### Which of the films that contain nitrogen has the wanted work function?

Out of 10 films that contain nitrogen, which one has a work function of 3.504 eV (within 0.080 eV)? To find out, we calculated the work function for the candidates one after the other, using PBE in VASP 6.6.1.

Earlier calculations give us the mean nearest-neighbour distance of each candidate, listed in the following table.

```
candidate         crystal structure                    film  mean nearest-neighbour distance (Å)
TiN(110)                          –  9 Å, Ti at the surface                                2.050
Hf5CN4(001)                    I4/m                   9.1 Å                                2.182
Sc2TaNbN4(11-20)              P-6m2                   6.2 Å                                2.076
Ta2NbCN2(010)                  Amm2                  13.8 Å                                2.073
Ti4CN(100)                     Cmmm                   3.5 Å                                2.043
MoN(101)                     I4/mmm                   5.5 Å                                1.920
HfN(001)                  rock salt                   9.1 Å                                2.199
V2CN(110)                    P4/mmm                   8.3 Å                                1.996
Ti2CN(10-10)                   R-3m                   3.5 Å                                1.992
VN(11-20)                  P6_3/mmc                   4.1 Å                                1.935
```

Our choice was guided by earlier results for films that contain nitrogen, where those with a larger mean nearest-neighbour distance mostly have a smaller work function. First we calculated V2CN(110): 3.974 eV. Since this is too high, the next candidate should have a larger mean nearest-neighbour distance. We chose TiN(110) (2.050 Å) and got 3.082 eV. The linear estimate from the last two results is a mean nearest-neighbour distance of about 2.024 Å. We chose Ti4CN(100), the nearest of those left at 2.043 Å, and got 3.777 eV. We made three runs in total and did not find the crystal we were after. From what we have seen so far, and following the rule that guided the search, its mean nearest-neighbour distance should be somewhere between 2.043 Å and 2.050 Å. Unfortunately, no candidate we have not tried yet lies between those two values. The best we managed was 3.777 eV, for Ti4CN(100).